To find out at which share of Ge replaced by Si the heat capacity at 300 K of Ge (diamond) equals 22.84 J/(K·mol of atoms) to within 0.10 J/(K·mol of atoms), a series of PET-OMAD-S calculations was run in UPET 0.3.1. Only the settings 0, 12.5, 50, 87.5 and 100 % were available for the runs.

The search begins at 0 %, where the result is 23.24 J/(K·mol of atoms).

Run one used an end setting and came out too high. That leaves settings on one side only. Next is 50 %, which gives 21.65 J/(K·mol of atoms).

A straight line through the last two runs reaches the target at about 13 %, so the next run was made at the nearest available setting, 12.5 %, which gives 22.87 J/(K·mol of atoms).

As this falls within the allowed deviation from 22.84 J/(K·mol of atoms), the search stopped here, having taken three runs in total.

All the runs discussed so far are summarised below in the sequence in which they were performed.

| share replaced (%) | isobaric heat capacity at 300 K (J/(K·mol of atoms)) |
|---|---|
| 0 | 23.24 |
| 50 | 21.65 |
| 12.5 | 22.87 |